### Target formation energy among crystals that contain molybdenum

This search looked among 10 crystals that contain molybdenum for one with a formation energy of -0.65 eV/atom, within 0.03 eV/atom, calculating one candidate after another with rev-vdW-DF2 in VASP.

The candidates, with their volume per atom from earlier calculations, were as follows.

| candidate | volume per atom (Å³) |
|---|---|
| Mo4Te5Se3 (Cm) | 23.539 |
| MoTeN3F3 (Cm) | 22.142 |
| ReMoS4 (P-3m1) | 17.612 |
| Ta4MoN4Cl4 (P3m1) | 16.727 |
| AgMoP2Se6 (C2) | 23.751 |
| WMoTeSeS2 (P3m1) | 20.171 |
| WMo3Te4Se3S (Pm) | 23.028 |
| V2WMoSe8 (P-6m2) | 20.302 |
| MoSn2Te6 (R-3) | 29.805 |
| ReWMoS6 (Cm) | 17.731 |

Earlier results for crystals that contain molybdenum showed that those with a larger volume per atom mostly had a higher formation energy. This guided the choice of candidates. The search began with WMo3Te4Se3S, which gave -0.45 eV/atom. This was too high, so a crystal with a smaller volume per atom came next: V2WMoSe8, whose volume per atom was 20.302 Å³. It gave -0.67 eV/atom. That result was within the tolerance, and the search among the crystals ended with this one.